This entry records a search for the strain along [0001] under uniaxial stress at which EuPbTe2 (R-3m) attains a mean nearest-neighbour distance of 3.2864 Å to within 0.0005 Å, using PBE in VASP 6.6.1. Calculations for this entry are available only at -0.8, 0, +0.8 and +1.6 %.

The first run, at 0 %, gives 3.2849 Å. Given that stretching a crystal usually moves its atoms apart, a result that is too low calls for a move toward +0.8 %. The run there gives 3.2875 Å. Although 0 % and +0.8 % are adjacent settings whose results enclose the target of 3.2864 Å, neither falls within the tolerance, so the search finds no match. Of the two, +0.8 % comes closest at 3.2875 Å. A linear interpolation between them suggests the target would be reached near +0.46 %.